We want the electron affinity of InN (wurtzite) to come to 4.79 eV, within 0.01 eV, and ask which thickness of a film with (11-20) faces achieves this. The answer comes from HSEsol calculations in VASP. Before these calculations, the structures were relaxed with a different method, PBE. We can carry out runs at 3.6, 5.4, 7.2 and 9 Å and at no other settings.

We begin at 3.6 Å and obtain 4.23 eV.

An extreme setting was used first, and it produced a value below what we want. The search can only go one way from there. The next run, with 7.2 Å, gives 4.79 eV. This is within the tolerance, and the search ends here after two runs.